Finding a crystal with the wanted phonon-limited resistivity at 300 K among crystals that contain copper

The aim is to find, among 12 crystals that contain copper, one whose phonon-limited resistivity at 300 K is 4.16 μΩ cm to within 0.30 μΩ cm. Each candidate is calculated in turn with r2SCAN, using the unnamed plane-wave code. From earlier calculations, the Fermi velocity is already known for every candidate:

```
candidate          mean Fermi velocity (×10⁵ m/s)
Cu3Rh (Cmmm)                                 4.05
CuAg3 (I4/mmm)                              13.03
CuAu3 (Cmmm)                                11.43
TaAlNiCu (P4mm)                              4.70
CuPt2 (CdI2 type)                            4.90
AlNiCu (P3m1)                                5.19
CuAg2 (I4/mmm)                              10.94
CuPt (WC type)                               7.89
TaAlCuAg (P4mm)                              6.68
CuPd2 (I4/mmm)                               3.35
AlNiCu2 (P4/mmm)                             5.81
CuAu3 (Pmm2)                                11.52
```

Past results for crystals that contain copper point the way: a higher Fermi velocity has mostly come with a lower phonon-limited resistivity at 300 K, and the choice follows from that.

1. To start, we calculate AlNiCu and get 7.77 μΩ cm.
2. The value lies above the target, and CuPt, whose Fermi velocity of 7.89 ×10⁵ m/s is higher, is tried next. The result is 4.30 μΩ cm.

This is the crystal we were looking for, so the search stops here.